Finding the biaxial strain in the (001) plane that gives Ba2TiSnO6 (P4/mmm) a target density

The question is at which biaxial strain in the (001) plane the density of Ba2TiSnO6 (P4/mmm) reaches 6.48 g/cm³, within 0.01 g/cm³. This is answered by calculations with r2SCAN in GPAW 26.7.0. It should be kept in mind that calculations are possible at 0, +0.8, +1.6 and +2.4 % and at no other settings.

The first run, at 0 %, gives 6.62 g/cm³. The value so far is too high. Since stretching a crystal usually lowers its density, the next run uses +1.6 %, which gives 6.48 g/cm³. This falls within the tolerance, so the search is complete after two runs.